We looked for a crystal with an electron affinity of 4.409 eV, give or take 0.100 eV, among 14 films that contain oxygen. Candidates were calculated one by one with TPSS in VASP. These calculations start from structures that were relaxed with PBE beforehand.

The table below lists the band gap of each candidate, as found in earlier calculations.

```
candidate	crystal structure	film	band gap (eV)
ZrTiO4(001)	–	8 Å, O at the surface	2.560
LiAlO2(11-20)	R-3m	12.7 Å	3.788
Hf2Sn3O10(110)	–	7 Å, Hf at the surface	1.878
MgO(10-10)	wurtzite	8.6 Å	2.963
HfGeN2O(010)	Cc	9.3 Å	1.826
MgSiO3(0001)	R-3	18.3 Å	4.287
MgTi2O5(001)	Cmcm	10.1 Å	2.316
V2Cd2O7(110)	C2/m	16.6 Å	2.620
Zr2SnO6(010)	–	8 Å, Sn at the surface	1.833
SiO2(110)	C222_1	13.2 Å	1.792
AlInCdO4(11-20)	R3m	8.4 Å	1.270
LaNbO4(001)	I4_1/a	5.9 Å	4.261
TiZnO3(0001)	R-3	4.7 Å	2.982
CeO2(111)	fluorite	6.3 Å	1.867
```

Among films that contain oxygen, a larger band gap has mostly gone with a smaller electron affinity in earlier results, and the search uses that as a guide.

We start with ZrTiO4(001), which gives 3.619 eV. That is too low, so next comes a crystal with a smaller band gap: Hf2Sn3O10(110), at 1.878 eV. It gives 4.194 eV. Going by a linear estimate through the last two results, the target needs a band gap of about 1.623 eV. Next is SiO2(110), closest at 1.792 eV, which gives 4.751 eV. Since that is too high, we pick CeO2(111), whose band gap is larger at 1.867 eV. Its result is 4.367 eV. That matches the target of 4.409 eV, so the search ends here.